# Finding the share of Si replaced by Ge that gives Si3SnO8 (C2/m) the right lattice parameter b

Calculations with rigid-ion Morse in LAMMPS are used to track down the share of Si replaced by Ge at which the lattice parameter b of Si3SnO8 (C2/m) comes to 5.838 Å, allowing a margin of 0.006 Å. Runs are available at 0, 33.3, 66.7 and 100 % and at no other settings.

The search begins at 100 %, where the result is 5.928 Å. The search began at the edge of the range, where the result turned out too high. That narrowed the options to settings on one side only, and the following run, with 33.3 %, gives 5.838 Å. The result sits close enough to the target to count as a hit, and the search finishes after two runs.